At which biaxial strain in its plane does the electron affinity of AlGaIn2Se6 (single layer) reach 4.53 eV, within 0.02 eV? I answer this question with PBEsol calculations in GPAW. The settings at which I am able to carry out runs are 0, +1.5, +3 and +6 %.

At 0 % the calculation gives 4.27 eV. My first run used a setting at the end of the range, and its value came out too low. Only settings on one side remain, so I try +1.5 % next, which gives 4.41 eV. Fitting a straight line through the two latest runs, I estimate +2.8 %. At +3 %, the closest setting available, the value is 4.54 eV. The result is close enough to the target, so I end the search after three runs.